Finding the strain along [0001] under uniaxial stress that gives ScAlO3 (R32) a chosen uniaxial stress

For ScAlO3 (R32) I look for the strain along [0001] under uniaxial stress at which the uniaxial stress comes to 5.15 GPa, within 0.50 GPa, using PBEsol calculations in VASP 6.6.1. My calculations are limited to the following settings: -2, -1, +1 and +2 %.

Starting at −2 %, I find −5.09 GPa.
I have a value that is too low. Because more stretching needs more tensile stress, the next setting to try is +1 %, and it yields 2.58 GPa.
A linear estimate based on the last two runs points to about +2.0 %. At +2 %, the nearest available setting, the result is 5.18 GPa.
This is close enough to the target of 5.15 GPa, and the search ends after three runs.